Worked exercise: screening crystals that contain bismuth for a given elastic constant C13

Out of 8 crystals that contain bismuth, the aim was to find one with an elastic constant C13 of 38.03 GPa, allowing 2.00 GPa. Candidates were calculated one after another with SevenNet-l3i5 in SevenNet. From earlier calculations, the mean nearest-neighbour distance was available for all candidates, as shown here.

```
candidate   structure  mean nearest-neighbour distance (Å)
LiHfTiBiO6         R3                                2.022
ScRuBi2O6          R3                                2.140
KNb2BiO6       P4/mmm                                2.199
InCoAu2Bi        P3m1                                2.763
GaCu2Bi         P-6m2                                2.550
BaCd2BiSb        P3m1                                3.088
AlInBiP          P3m1                                2.541
BiAsS4         I4_1/a                                2.343
```

The choice was guided by earlier results for crystals that contain bismuth: among them, a larger mean nearest-neighbour distance mostly came with a lower elastic constant C13. For the first candidate, AlInBiP, the calculation gave 31.15 GPa. Since the value was below the target, the search moved to a smaller mean nearest-neighbour distance with BiAsS4, at 2.343 Å, which gave 36.84 GPa. This crystal fell within the tolerance, so the search was complete after two runs.